The density of VPO4 (Cmmm) and the biaxial strain in the (001) plane needed to hit the target

My goal was a density of 4.641 g/cm³ for VPO4 (Cmmm), within 0.010 g/cm³, by adjusting the biaxial strain in the (001) plane. I did the calculations in the unnamed plane-wave code at the PBEsol level. I can't choose the setting freely. The runs can be done at -2.4, -1.2, 0, +1.2 and +2.4 % and at no other values.

At 0 %, the first result was 4.714 g/cm³. The value so far was too high. Since stretching a crystal usually lowers its density, I knew which side to go to, and the next run at +2.4 % gave 4.564 g/cm³. From a linear estimate based on the last two results, the target should lie near +1.2 %. I ran the closest available setting, +1.2 %, and got 4.640 g/cm³. That falls within the tolerance, so I did not need further runs. It took three runs in all.

Here is the full list of runs, in the order I ran them.

\begin{tabular}{lr}
\hline
strain (\%) & density (g/cm³) \\
\hline
0 & 4.714 \\
2.4 & 4.564 \\
1.2 & 4.640 \\
\hline
\end{tabular}